# Searching crystals of space group P1 for a chosen effective hole mass

Which of 8 crystals of space group P1 has an effective hole mass of 0.565 mₑ, within 0.070 mₑ? We calculate the effective hole mass for one candidate at a time, with SCAN in VASP 6.6.1. We did not relax the structures again. They had been relaxed with PBEsol before.

Below is the band gap of each candidate, as found in earlier calculations.

```
candidate     band gap (eV)
Si5GeSn2              0.333
Zn4SiGe2SnN8          2.025
Si10Ge5Sn             0.668
HfSiCO6               5.265
Zn6AlGa2BN8           1.008
La3Y3TaNbO14          3.585
Sc2Al2GaInN6          2.479
YSc2AlN4              0.805
```

The band gap helps us here. In earlier results for crystals of space group P1, crystals with a larger band gap mostly also had a larger effective hole mass. First we calculate Zn6AlGa2BN8. Its effective hole mass is 1.078 mₑ. This is too high. So we pick a crystal with a smaller band gap: Si5GeSn2, with 0.333 eV. It gives 0.145 mₑ. Linear estimate puts the band gap at about 0.637 eV, so Si10Ge5Sn (0.668 eV) is next. It gives 0.165 mₑ. This is too low. So we pick a crystal with a larger band gap: YSc2AlN4, with 0.805 eV. It gives 0.604 mₑ. It is within the tolerance, so the search ends with this crystal.